A wanted formation energy among crystals of three elements: search notes

Target: a formation energy of −2.5972 eV/atom (tolerance 0.1000 eV/atom) among 13 crystals of three elements. I run PBE in CP2K 2026.2 on one candidate after another. Earlier calculations give the following volume per atom for the candidates:

```
candidate         volume per atom (Å³)
TaNbP2 (Fmm2)                     16.0
MgPbS2 (R3m)                      29.4
Ni5PtSi3 (Amm2)                   12.1
Na6TeC (Pmmm)                     33.3
LaYAl6 (P-6m2)                    21.1
Ir4Si3Ge (Pm)                     14.9
Lu2Zr2O7 (Fd-3m)                  13.0
ZnAl2O4 (spinel)                   9.8
NbNO (I4_1md)                     13.5
Zr3HfO8 (R-3m)                    11.0
Hg4SeS3 (C2/m)                    22.6
ScGaN2 (C2)                       10.8
LuScO3 (R32)                      12.9
```

In earlier results for crystals of three elements, volumes per atom and formation energies mostly rise together, a larger volume per atom with a higher formation energy. That guides which candidate I try. I begin with LaYAl6 and get −0.4372 eV/atom. Too high, so next a crystal with a smaller volume per atom: ScGaN2, at 10.8 Å³. It gives −0.9585 eV/atom. That is above the target. I move to a smaller volume per atom and take ZnAl2O4 (9.8 Å³), which gives −2.6032 eV/atom. That is the one. I stop here.